### Screening crystals of three elements for a set density

We search 16 crystals of three elements for a density of 7.5 g/cm³, allowing 0.3 g/cm³ either way. One candidate at a time, the density is calculated with PBE in Quantum ESPRESSO. The table below lists the mean atomic mass of each candidate, which is already known.

| candidate | structure | mean atomic mass (u) |
|---|---|---|
| Al3BAs4 | P-43m | 48.93 |
| MgAlRh2 | Heusler | 64.28 |
| Co2NiIr | P2_1/m | 92.19 |
| MgAgN | half-Heusler | 48.73 |
| Be3HgS4 | P3m1 | 44.48 |
| MgZn4S5 | R3m | 44.61 |
| LaY4As5 | R-3m | 86.91 |
| In7Sb4P3 | Imm2 | 98.84 |
| Ta2SiGe | Immm | 115.65 |
| Ca4Nb2O9 | P-3m1 | 32.67 |
| LiBe2Ge2 | P4/nmm | 34.04 |
| BaTiS3 | P6_3/mmc | 56.28 |
| ScGaN2 | R-3m | 35.67 |
| HfNbN2 | P4/mmm | 74.85 |
| Si7PbC8 | P3m1 | 31.24 |
| Mg2Cd3S5 | R3m | 54.61 |

Among crystals of three elements, a higher mean atomic mass usually goes with a higher density, according to earlier results. This helps us decide which candidate to try next.

Our first calculation is for LiBe2Ge2, with a result of 3.9 g/cm³. The result is below the target. We therefore move to a higher mean atomic mass and try MgAlRh2 (64.28 u), which gives 7.5 g/cm³. After two runs, we have our answer: MgAlRh2, with 7.5 g/cm³.